## Searching crystals that contain zirconium for a target maximum zone-centre phonon frequency without LO shift

Among 11 crystals that contain zirconium, one with a maximum zone-centre phonon frequency without LO shift of 553.10 cm⁻¹ is sought, within 20.00 cm⁻¹. The candidates are calculated one by one with PET-MAD-S 1.6 in UPET. The table below gives the known mean atomic mass of every candidate.

| candidate | structure | mean atomic mass (u) |
|---|---|---|
| Zr2SiC | Pmm2 | 55.64 |
| Zr3CN2 | P-3m1 | 52.28 |
| ZrIr3Si3Ge | Pm | 103.10 |
| Zr6AlSiC4 | P-6m2 | 54.20 |
| SrZrO3 | cubic perovskite | 45.37 |
| ZrSiC2 | R3m | 35.83 |
| Zr2Ge2PI | P4mm | 80.93 |
| Zr2Nb2Si3Ge | Pm | 65.64 |
| SrZrSb2 | R-3m | 105.59 |
| Zr3Si3N8 | R-3m | 33.57 |
| Zr2CN | P-3m1 | 52.12 |

Among crystals that contain zirconium, a higher mean atomic mass usually goes with a lower maximum zone-centre phonon frequency without LO shift. The search uses this to pick the next candidate. First, Zr2CN is calculated. It gives 673.06 cm⁻¹. The result is above the target. The next candidate should have a higher mean atomic mass. That is Zr2Nb2Si3Ge, at 65.64 u, which gives 426.88 cm⁻¹. A straight line through the last two results puts the target at a mean atomic mass of about 58.71 u. Of the crystals left, Zr2SiC comes nearest, with 55.64 u. It gives 401.59 cm⁻¹. The result for Zr2SiC moved away from the target, against the rule of thumb. So the mean atomic mass is not all that counts. The search goes on. Since the result is too low, a candidate with a lower mean atomic mass is chosen. Zr3CN2 has a mean atomic mass of 52.28 u and gives 536.55 cm⁻¹. Zr3CN2 gives 536.55 cm⁻¹, which meets the target.